# Finding the thickness of a film with (110) faces that gives GaP (zinc blende) a prescribed minimum direct gap

Calculations with RPBE in GPAW are used to determine the thickness of a film with (110) faces at which the minimum direct gap of GaP (zinc blende) equals 2.250 eV, within 0.020 eV. All structures used here had been relaxed beforehand, with PBEsol. The settings at which a calculation may be performed are restricted to 3.8, 7.7, 11.5 and 15.4 Å.

The first run, at 15.4 Å, gives 1.887 eV. A result that is too low was obtained at the extreme setting used first. Hence only the settings on the remaining side need be considered. With 7.7 Å, the value 1.982 eV is found.

Since the last step did not go far enough, 3.8 Å is tried next, in the same direction. The result is 2.255 eV. This value is accepted, as it lies within the tolerance of the target.